Screening crystals of space group Imm2 for a given band gap

The band gap of 12 crystals of space group Imm2 is calculated one candidate after another with r2SCAN in GPAW, until one is within 0.10 eV of 1.59 eV. All structures used here had previously been relaxed with PBE.

Known values of mean atomic mass for each candidate are given in the table.

| candidate | mean atomic mass (u) |
|---|---|
| TiAl2Co2W | 67 |
| Na3LiBrCl3 | 33 |
| B5SbP4 | 30 |
| Al5SbP4 | 38 |
| LiNO2 | 13 |
| SrGa2Sn2 | 93 |
| SrAl2Ga2 | 56 |
| Ga2BAs3 | 63 |
| Ca6SiGeO2 | 37 |
| Ga5SbP4 | 59 |
| TaWMo2Si4Ge4 | 80 |
| AlGa2As2P | 58 |

Among crystals of space group Imm2, a higher mean atomic mass has mostly gone together with a smaller band gap in earlier results, and the choice was made accordingly.

The first candidate is TaWMo2Si4Ge4, with a band gap of 0.00 eV. Since the value is too low, the next candidate should have a lower mean atomic mass. AlGa2As2P (58 u) is chosen and gives 1.61 eV. The search ends here, as this crystal fits the target. In total, two runs were made.